The goal is a crystal with a minimum direct gap of 3.293 eV, within 0.100 eV, from among 14 crystals of three elements. Each candidate is computed separately using r2SCAN in VASP 6.6.1. The structures used here are those obtained by relaxation with PBE. The candidates and their known mean atomic masses are listed here.

| candidate | structure | mean atomic mass (u) |
|---|---|---|
| KAgO | I4/mmm | 54.32 |
| Ga7Sb4P3 | Imm2 | 76.29 |
| Li3PS4 | I-42m | 22.50 |
| Rb3NbO8 | I-42m | 39.78 |
| TiGe3O8 | C2/m | 32.81 |
| MgSnO2 | P4/nmm | 43.75 |
| Cd2SeS | R3m | 83.96 |
| AlInO3 | R32 | 37.96 |
| NaBiO2 | C2/c | 65.99 |
| LaNbO4 | P2/c | 49.30 |
| Al2TeO6 | P4_2/mnm | 30.84 |
| Mg3CdO4 | Cm | 31.17 |
| ZnBe3O4 | Amm2 | 19.55 |
| LuYO3 | P6_3/mmc | 62.37 |

Previous results for crystals of three elements relate the two properties. Those with a higher mean atomic mass mostly have a smaller minimum direct gap, and this directs the choice.

NaBiO2 is calculated first and gives a minimum direct gap of 1.526 eV. The result falls short of the target. The next candidate should have a lower mean atomic mass, and AlInO3, at 37.96 u, is chosen. It yields 3.240 eV. This crystal fulfils the condition. The search ends after two runs.